## Finding the pressure that sets the volume per atom of Ga6AgIr (P-6m2)

Goal: find the pressure that gives Ga6AgIr (P-6m2) a volume per atom of 16.5 Å³, to within 0.1 Å³. Each run is a PBEsol calculation in GPAW. The available settings are 0, 2, 4 and 6 GPa. No other settings can be run.

First run: 0 GPa, giving 17.2 Å³.
Because pressure lowers the volume per atom, a result that is too high calls for a move toward 4 GPa. That run gives 16.5 Å³.
The value is close enough. The search ends after two runs.